At which biaxial strain in the (001) plane does the in-plane stress of Si2GeSn (P-4m2) reach 1.7 GPa, within 0.2 GPa? This is answered with PBE calculations in VASP. The available settings are limited to -1.5, -0.75, +0.75 and +1.5 %.

Run 1 at -0.75 % yields -0.9 GPa. The last result was too low. Given that more stretching needs more tensile stress, +1.5 % is chosen next. It yields 1.6 GPa. This is within tolerance. The search ends.